This section follows a search for the biaxial strain in the (001) plane that gives HfCoNiSi2 (I-4m2) a mean nearest-neighbour distance of 2.387 Å, within 0.001 Å, the mean nearest-neighbour distance being calculated with PET-OMat-S in UPET. The search is confined to the settings -2.4, -1.2, 0, +1.2 and +2.4 %, since these are the only ones at which a run can be made.

We begin at -1.2 %, where the calculation gives 2.372 Å.

It is known that stretching a crystal usually moves its atoms apart. With the current value too low, this fixes the side on which the search must continue, and the run with 0 % returned 2.380 Å.

A straight line through the last two runs reaches the target at about +1.1 %. The nearest available setting is +1.2 %, which gives 2.387 Å.

The result falls within the tolerance of the target, and the search is complete after three runs.